### Matching a wanted volume per atom within crystals that contain rhenium

We search 12 crystals that contain rhenium for a volume per atom of 12.40 Å³, allowing 0.20 Å³. The volume per atom of each candidate is computed separately with PBE+U in VASP 6.6.1. The following table gives the known mean atomic mass for all candidates.

\begin{tabular}{lr}
\hline
candidate & mean atomic mass (u) \\
\hline
Gd3ReO7 (Cmcm) & 70.00 \\
VReO3F2 (Cmcm) & 46.16 \\
Ca2CoReO6 (P2\_1/c) & 42.13 \\
Sr3FeRe2O9 (P6\_3mc) & 55.67 \\
Eu5Zn2Re3 (I2\_13) & 144.92 \\
Ca2CrReO6 (Fm-3m) & 41.44 \\
Ba4VRe2O12 (R-3m) & 61.30 \\
Sr4VRe2O12 (R-3) & 50.83 \\
Ca2FeReO6 (P2\_1/c) & 41.82 \\
EuRe2SiC (Cmcm) & 112.90 \\
Sr4Co3ReO12 (P4/mmm) & 45.27 \\
Eu2Re3B6 (C2/c) & 84.31 \\
\hline
\end{tabular}

For crystals that contain rhenium, earlier results link a higher mean atomic mass to a larger volume per atom in most cases. Candidates are picked with this in mind.

1. The first result, for Ca2CoReO6, is 11.83 Å³.
2. The result falls short of the target. We move to a higher mean atomic mass and take VReO3F2 (46.16 u), which yields 13.44 Å³.
3. This is too high, so the next candidate has a lower mean atomic mass: Sr4Co3ReO12, with 45.27 u. It gives 12.29 Å³.

That meets the target of 12.40 Å³ within the tolerance. The search ends here, after three runs.